### Search among crystals of space group R-3c for a given band gap

The 16 crystals of space group R-3c considered here are calculated one at a time with PBEsol in FLEUR MaX-R8.1, until one gives a band gap of 2.08 eV within 0.20 eV. Before these calculations, the structures were relaxed with PBE.

For all candidates the mean atomic mass is available in advance:

| candidate | mean atomic mass (u) |
|---|---|
| LaGaO3 | 51.3 |
| InF3 | 43.0 |
| CoF3 | 29.0 |
| Mg4PdO6 | 27.2 |
| Ag2Cl3 | 64.4 |
| ScAlO3 | 24.0 |
| AlH3 | 7.5 |
| Ag2Br3 | 91.1 |
| Ag2I3 | 119.3 |
| Cs6I4O | 120.1 |
| YAlO3 | 32.8 |
| MgOsO3 | 52.5 |
| In2S3 | 65.2 |
| RhF3 | 40.0 |
| CdSiO3 | 37.7 |
| LiOsO3 | 49.0 |

The choice is guided by earlier results for crystals of space group R-3c, in which a higher mean atomic mass is mostly accompanied by a smaller band gap.

1. MgOsO3 is taken first. Its band gap is 0.00 eV.
2. With the result below the target, AlH3 follows, having a mean atomic mass of 7.5 u, which is lower. Its result is 2.03 eV.

The result falls within the tolerance of the target, so this is the crystal being sought.